**Screening crystals that contain sodium for a target band gap**

In this exercise we look among 11 crystals that contain sodium for one with a band gap of 1.649 eV, within 0.200 eV. The band gap is calculated for one candidate at a time with PBEsol in GPAW.

From earlier calculations we know the formation energy of each candidate, and these values are collected in the table that follows.

```
candidate  structure  formation energy (eV/atom)
NaLiICl       P4/mmm                     -1.5755
NaSnN         P6_3mc                     -0.1651
NaSbTe2         R-3m                     -0.4350
NaLiY2S4          Cm                     -1.8879
Na2HF         P4/mmm                     -1.4482
NaBeBi      P6_3/mmc                     -0.0112
NaY2CuS4        Cmcm                     -1.6900
K2Na2HCl3     I4/mmm                     -1.4375
NaLiV2Se4       P2/m                     -0.8633
NaCl       rock salt                     -1.8569
Na3N          P6/mmm                      0.2550
```

Since earlier results for crystals that contain sodium show that those with a higher formation energy mostly have a smaller band gap, we let the formation energy guide our choice. The first candidate is NaY2CuS4, and the calculation gives 0.852 eV. That falls short of the target, so we move to NaLiY2S4, which has a lower formation energy of -1.8879 eV/atom. The calculation gives 1.567 eV. The search among the crystals is complete, since this one meets the target of 1.649 eV.